Which of the crystals that contain aluminium has the wanted effective electron mass

The question is which of these 10 crystals that contain aluminium has an effective electron mass of 0.27 mₑ, within 0.06 mₑ. The effective electron mass is calculated with PBEsol in CP2K, one candidate at a time. Before these calculations, the structures had been relaxed with r2SCAN. The band gap of each candidate is already known from earlier calculations:

| candidate | structure | band gap (eV) |
|---|---|---|
| ScAlO3 | Imma | 3.45 |
| AlGa2InO6 | R3 | 2.53 |
| AlGa2In3P6 | Pm | 1.02 |
| Al2O3 | Pbcn | 5.53 |
| Al5B2As7 | R3m | 0.41 |
| AlI3O9 | P6_3 | 3.23 |
| Al5AsP3N | Imm2 | 1.17 |
| ZnAl2SnN4 | Pm | 0.95 |
| BaHfAl2O6 | I-42m | 3.42 |
| Lu2ScAlO6 | I4/m | 3.55 |

Among crystals that contain aluminium, a larger band gap has mostly gone with a larger effective electron mass in earlier results, so the next candidate is chosen accordingly.

Starting with ZnAl2SnN4, the calculated effective electron mass is 0.18 mₑ.

To bring the value up, the next candidate has a larger band gap: Al5AsP3N (1.17 eV). The result is 0.27 mₑ.

With this result inside the tolerance, the search is complete after two runs.